# Which strain along [001] under uniaxial stress gives Ba2ZrTiO6 (P4/mmm) the wanted minimum direct gap

At which strain along [001] under uniaxial stress does Ba2ZrTiO6 (P4/mmm) have a minimum direct gap of 2.742 eV, within 0.007 eV? The calculations below, done with r2SCAN in VASP, answer this. The available settings for runs are -2, -1, 0, +1 and +2 %, and no others.

The first run, at -2 %, gives 2.838 eV. With the first run at the limit of the range giving a value that was too high, every remaining setting lies on one side of it. Next in line was 0 %, which gave 2.784 eV.

From a straight line through the last two points, the target falls at about +1.6 %. At +2 %, the nearest setting, the result is 2.703 eV. The last two runs give a linear estimate of about +1.0 %. The next run is at +1 %, the nearest setting, and gives 2.742 eV. That is within the tolerance of the target, so the search ends here.

All runs described above are listed below in the order they were made.

```
strain (%)  minimum direct gap (eV)
-2                            2.838
0                             2.784
2                             2.703
1                             2.742
```